## Screening crystals of space group I4/mcm for a target volume per atom

Aim: among 9 crystals of space group I4/mcm, find one with a volume per atom of 13.55 Å³, within 0.40 Å³. Candidates are calculated one by one with PBE in VASP 6.6.1. The mean atomic mass of each candidate is already known:

| candidate | mean atomic mass (u) |
|---|---|
| In2Ag | 112.50 |
| LuInO3 | 67.56 |
| LaGa4Fe9B | 62.08 |
| Nb4CrSi3 | 63.48 |
| Ta2Si | 129.99 |
| Mn4CoPC2 | 41.71 |
| CdPbS2 | 95.93 |
| BaNd2FeS5 | 71.33 |
| Tl2Pt | 201.28 |

Among crystals of space group I4/mcm, those whose mean atomic mass is higher have mostly shown a larger volume per atom in earlier results. The search uses this as a guide. The first candidate, In2Ag, gives 23.41 Å³. The result is too high. Next comes Mn4CoPC2, whose mean atomic mass is lower (41.71 u). It gives 9.06 Å³. From the last two results, a straight line points to a mean atomic mass near 63.86 u. Nb4CrSi3 is nearest among those left, with 63.48 u, and gives 15.29 Å³. A straight line through the two latest results reaches the target at a mean atomic mass of about 57.40 u. Next is LaGa4Fe9B, the closest left at 62.08 u, giving 13.76 Å³. This crystal is the one the search was looking for.